The aim is to find, among 10 crystals of space group P-4m2 that contain carbon, a crystal with a basal-plane product of resistivity and mean free path of 12.648 ×10⁻¹⁶ Ω m², accepted within 0.200 ×10⁻¹⁶ Ω m². Each candidate is calculated separately with PBEsol, using the unnamed plane-wave code.

Previous calculations have determined the volume per atom of each candidate. These values are collected in the table below.

\begin{tabular}{lr}
\hline
candidate & volume per atom (Å³) \\
\hline
MoSiC2 & 11.605 \\
TaSiC2 & 12.224 \\
TiWC2 & 12.706 \\
TaNbC2 & 13.787 \\
WGeC2 & 12.670 \\
VWC2 & 11.915 \\
TiTaC2 & 13.309 \\
WSiC2 & 11.693 \\
ZrTaC2 & 14.831 \\
NbSiC2 & 12.226 \\
\hline
\end{tabular}

The choice of candidates is guided by earlier results for crystals of space group P-4m2 that contain carbon: there, a larger volume per atom mostly comes with a larger basal-plane product of resistivity and mean free path. The first candidate is ZrTaC2, with a calculated basal-plane product of resistivity and mean free path of 13.503 ×10⁻¹⁶ Ω m². To bring the value down, the next candidate should have a smaller volume per atom. The choice is TiTaC2, at 13.309 Å³, which gives 12.721 ×10⁻¹⁶ Ω m². This value matches 12.648 ×10⁻¹⁶ Ω m² within the tolerance, so this crystal is the one that was looked for.